Setting the maximum atomic spin moment of TiVS4 (P-3m1) by variation of biaxial strain in the (0001) plane

The aim was to find the biaxial strain in the (0001) plane at which the maximum atomic spin moment of TiVS4 (P-3m1) reached 0.323 μB, within 0.020 μB. This was determined by calculations with LDA in CP2K. The calculations used structures that had previously been relaxed with PBE+D3(BJ). The calculations were restricted to -2.4, -1.6, -0.8 and 0 %, and no other settings were available.

Starting at 0 %, the calculation gave a value of 0.550 μB.

Because the opening run sat at an extreme of the range and its result exceeded the target, the search continued from the one side left open. Setting -1.6 % was tried next and yielded 0.331 μB.

The value was within the tolerance, so the search concluded after two runs.